This section looks for the isotropic strain at which NbC (rock salt) has a volume per atom of 11.02 Å³. A deviation of 0.02 Å³ is allowed. The calculations use r2SCAN in the unnamed code. The set of possible settings is -1.4, -0.71, -0.16 and 0 %, and no others can be run.

I started at 0 %. This gives 11.25 Å³.

So far the result is too high. Since a stretched lattice has more volume per atom, the next setting should be -0.16 %. The run with -0.16 % gives 11.20 Å³.

I drew a straight line through the last two results. It meets the target at about -0.74 %. The nearest setting is -0.71 %, which gives 11.02 Å³.

The target of 11.02 Å³ is met within the tolerance. The search took three runs.